# Which of the crystals of space group R3m that contain tellurium has the wanted density

The goal is to find which of 8 crystals of space group R3m that contain tellurium has a density of 6.83 g/cm³, within 0.08 g/cm³. The density is calculated with r2SCAN+SOC in the unnamed plane-wave code, one candidate at a time. The following table gives the mean atomic mass of each candidate, which is already known.

```
candidate  mean atomic mass (u)
Hg2TeSe                   151.9
Mg2TeSe                    63.8
Cd2TeSe                   107.8
Sn4TeSeS6                  72.8
Zn2TeSe                    84.3
HgZnTe2                   130.3
ZnInPTe                    84.7
ZnInAsTe                   95.7
```

The choice of candidate follows earlier results. For crystals of space group R3m that contain tellurium, the mean atomic mass and the density mostly rise together.

The first crystal to be calculated is Zn2TeSe. It gives 5.46 g/cm³. The last result is below the target. So I looked for a higher mean atomic mass. Cd2TeSe has a mean atomic mass of 107.8 u and gives 5.60 g/cm³. The result falls short of the target. The next crystal needs a higher mean atomic mass. HgZnTe2 fits this with 130.3 u. Its result is 6.81 g/cm³. The target of 6.83 g/cm³ is met within the tolerance. The search over crystals took three runs.